A crystal with a minimum direct gap of 4.56 eV (tolerance 0.10 eV) is sought among 9 crystals of space group R32. Each candidate is calculated in turn, using r2SCAN+rVV10 in the unnamed plane-wave code.

The volume per atom of each candidate, taken from earlier calculations, is listed below.

| candidate | volume per atom (Å³) |
|---|---|
| SrGeO3 | 12.564 |
| AlB2N3 | 9.934 |
| Ga6AsN5 | 15.210 |
| HfAl2PbO6 | 10.341 |
| MgHfAl2O6 | 9.292 |
| SrHfAl2O6 | 10.095 |
| Al6AsN5 | 14.274 |
| B6AsN5 | 10.595 |
| CaHfAl2O6 | 9.701 |

In earlier results for crystals of space group R32, the minimum direct gap is mostly smaller where the volume per atom is larger. This was taken as a guide for the search among crystals of space group R32. The first candidate is Al6AsN5. Its minimum direct gap comes out as 1.05 eV. Too low. Next is MgHfAl2O6, whose volume per atom is smaller (9.292 Å³). Result: 4.52 eV. This crystal is the one sought, and the search ends here.